**Screening crystals that contain silicon for a target bulk modulus**

This search aims to find which of 16 crystals that contain silicon reaches a bulk modulus of 72.12 GPa, to within 6.00 GPa. The calculations use PET-MAD-S 1.6 in UPET, one crystal after another.

Previous calculations supply the starting point here, namely the formation energy of each candidate:

```
candidate	formation energy (eV/atom)
Si5Sn7 (C2)	0.1375
Ru2SiGe (Heusler)	-0.4275
Si6Ge7Sn (R3m)	0.0407
TaSi4C5 (Imm2)	-0.1676
TiNbMo2Si4 (Pmm2)	-0.2951
Cu2HgSiSe4 (I-4)	-0.3322
TiTaVMoSi8 (Pmm2)	-0.3274
Si5GePb2 (Cm)	0.2722
V3Si4As2 (C222)	-0.2794
Mg4Si3GeN8 (P1)	-1.2320
HfTa3Si4 (Pm)	-0.5855
Si9Ge (Cm)	0.0002
Mo2SiGe3 (Amm2)	-0.1633
Zr3TaSi2Ge2 (Pm)	-0.7534
ZnSiN2 (P2_1/c)	-0.9080
ZnCdSi (P-6m2)	0.2970
```

In earlier calculations on crystals that contain silicon, a higher formation energy has mostly been accompanied by a lower bulk modulus, which gives the search a sensible direction.

1. The first candidate is ZnCdSi, and its bulk modulus comes out at 61.39 GPa.
2. The result falls short, which calls for a crystal with a lower formation energy. The choice falls on Si5GePb2, at 0.2722 eV/atom, and the calculation gives 65.82 GPa.
3. Since the value is below the target, the search moves to a crystal with a lower formation energy, namely Si5Sn7 (0.1375 eV/atom), which gives 54.20 GPa.
4. Against expectation, Si5Sn7 takes the value away from the target. The formation energy alone cannot decide the matter, and the search goes on. Being too low, the result points towards a lower formation energy, so Si9Ge is tried next. Its formation energy is 0.0002 eV/atom, and it yields 85.62 GPa.
5. Drawing a straight line through the two latest results suggests a formation energy of roughly 0.0592 eV/atom. The nearest remaining candidate is Si6Ge7Sn, at 0.0407 eV/atom, which yields 73.45 GPa.

This result is close enough to the target of 72.12 GPa, which makes this crystal the one sought.